Using LDA in CP2K, I compute the electron affinity of one candidate after another among 10 films that contain titanium until one is at 4.2 eV to within 0.1 eV. The structures are not relaxed at this level. I took them from a PBE relaxation done beforehand. Earlier calculations give the following band gaps for the candidates:

```json
[
  {"candidate": "ZrTiPb2O6(010)", "crystal structure": "Amm2", "film": "4.0 Å", "band gap (eV)": 1.4},
  {"candidate": "MgTiO3(001)", "crystal structure": "C2/m", "film": "5.9 Å", "band gap (eV)": 3.3},
  {"candidate": "TiSiC2(10-10)", "crystal structure": "P6_3mc", "film": "14.0 Å", "band gap (eV)": 0.5},
  {"candidate": "TiZnO3(0001)", "crystal structure": "R-3", "film": "18.8 Å", "band gap (eV)": 3.0},
  {"candidate": "La2MgTiO6(010)", "crystal structure": "P2_1/c", "film": "8.5 Å", "band gap (eV)": 3.0},
  {"candidate": "TiGeO4(100)", "crystal structure": "Cmmm", "film": "9.7 Å", "band gap (eV)": 0.8},
  {"candidate": "TiSiO4(010)", "crystal structure": "Cmmm", "film": "9.5 Å", "band gap (eV)": 0.4},
  {"candidate": "MgTi2O5(001)", "crystal structure": "Cmcm", "film": "5.1 Å", "band gap (eV)": 2.6},
  {"candidate": "TiO2(100)", "crystal structure": "C2/m", "film": "5.9 Å", "band gap (eV)": 3.1},
  {"candidate": "Ti3Se4(0001)", "crystal structure": "P6_3/m", "film": "5.3 Å", "band gap (eV)": 0.2}
]
```

Among films that contain titanium, a larger band gap has mostly gone with a smaller electron affinity in earlier results, so I let that guide the choice. First run: MgTi2O5(001), with an electron affinity of 3.7 eV. That falls short, so I went to a smaller band gap with TiGeO4(100) (0.8 eV): 7.0 eV. That is too high, so next is a crystal with a larger band gap: ZrTiPb2O6(010), at 1.4 eV. It gives 3.9 eV. The search turns up nothing further. What I have so far, together with the rule behind the search, places the wanted band gap between 0.8 eV and 1.4 eV. I have no untried candidate in that range. My closest result remains 3.9 eV, for ZrTiPb2O6(010).